## Screening of crystals of three elements by formation energy

This entry records a search among 14 crystals of three elements for one with a formation energy of −2.50 eV/atom, to within 0.09 eV/atom. Candidates are calculated one after another using RPBE in SIESTA 5.4.2. For each candidate, the mean nearest-neighbour distance is available from earlier work and is summarised here.

| candidate | mean nearest-neighbour distance (Å) |
|---|---|
| Ti2GeO6 (C2) | 1.806 |
| Hf3GeO8 (P3) | 1.880 |
| NbWMo (I4mm) | 2.776 |
| WMoSi4 (C2/m) | 2.624 |
| Re2MoO9 (P4/mmm) | 1.887 |
| PtIrSi (Pm) | 2.417 |
| Al2SbP (R-3m) | 2.654 |
| Ba4AlSn3 (Pmm2) | 3.332 |
| Ti3PtSi4 (Pm) | 2.493 |
| TiMoN2 (P6_3/mmc) | 2.170 |
| Na3Li3P2 (P3m1) | 2.731 |
| La3AlN (Pm-3m) | 2.787 |
| WSnO5 (Pm) | 1.927 |
| Zr4HfN5 (Immm) | 2.295 |

In earlier work on crystals of three elements, crystals with a larger mean nearest-neighbour distance have mostly shown a higher formation energy. The next candidate is chosen with this in mind.

First, PtIrSi was calculated, giving −0.48 eV/atom. The value lies above the target. The next calculation was for Ti2GeO6, which has a smaller mean nearest-neighbour distance (1.806 Å), and the result was −2.44 eV/atom. This identifies the crystal in question, and no further candidates were examined.